**Matching a wanted band gap within crystals of space group C2/m**

This section looks for a band gap of 4.053 eV, within 0.200 eV, among 9 crystals of space group C2/m. We compute the band gap of each candidate separately, with PBE in the unnamed plane-wave code. Each candidate is listed below with its known mean atomic mass.

```json
[
  {"candidate": "Zr2NbMoC4", "mean atomic mass (u)": 52},
  {"candidate": "Co3NiSi8", "mean atomic mass (u)": 38},
  {"candidate": "MnRu3O8", "mean atomic mass (u)": 41},
  {"candidate": "Li2CO3", "mean atomic mass (u)": 12},
  {"candidate": "Sc2O3", "mean atomic mass (u)": 28},
  {"candidate": "InCu7O4", "mean atomic mass (u)": 52},
  {"candidate": "BaSnP2O8", "mean atomic mass (u)": 37},
  {"candidate": "Al4PtIr2", "mean atomic mass (u)": 98},
  {"candidate": "ZrHfO4", "mean atomic mass (u)": 56}
]
```

Earlier work on crystals of space group C2/m shows a trend. A higher mean atomic mass mostly comes with a smaller band gap. The next candidate is chosen with this in mind.

1. First comes MnRu3O8. Its result is 0.000 eV.
2. Since the result is too low, Li2CO3 comes next. Its mean atomic mass of 12 u is lower. The calculation gives 4.550 eV.
3. The value exceeds the target. A higher mean atomic mass is called for. Sc2O3 has 28 u and gives 4.149 eV.

The crystal matches the target within the tolerance. The search ends.